To establish the pressure at which the volume per atom of SrZrFe2O6 (P4/mmm) equaled 9.498 Å³ to within 0.040 Å³, a series of PBEsol calculations was run in VASP 6.6.1. Only the settings 0, 4, 8, 12 and 16 GPa were available for the calculations.

A first calculation was performed at 0 GPa and yielded 10.243 Å³.
The next step followed from the fact that pressure lowers the volume per atom. Given that the value so far was too high, 4 GPa was evaluated and produced 10.033 Å³.
A linear estimate based on the last two runs gave about 14.2 GPa, and the next calculation was made at the nearest setting, 16 GPa. It gave 9.516 Å³.
With this value within the tolerance, the search ended.